Which pressure brings the band gap of KBr (rock salt) to 5.598 eV, within 0.030 eV, was established by successive r2SCAN calculations with VASP 6.6.1. Only the settings 0, 1, 2 and 4 GPa can be examined, as the runs are restricted to these values.

The value obtained at 1 GPa, the starting point, is 5.228 eV.

The value is too low, but the direction of the required change is not yet known. A calculation at 4 GPa gives 5.596 eV.

That result falls within the tolerance, which brought the search to an end.